At which biaxial strain in the (001) plane does the density of Ba2Ca2Cu3HgO8 (P4/mmm) come to 5.85 g/cm³, within a tolerance of 0.01 g/cm³? Calculations with PBE, carried out in VASP, are used to answer this. Runs were possible at -0.5, 0, +0.5 and +1 % only, and the discussion below is confined to these settings.

Beginning at +1 %, the first run returns 5.77 g/cm³.

At 0 %, the calculation gives 5.85 g/cm³. This setting was selected because the preceding value was too low and because stretching a crystal usually lowers its density. The result agrees with the target of 5.85 g/cm³ to within the tolerance, so no further runs are required.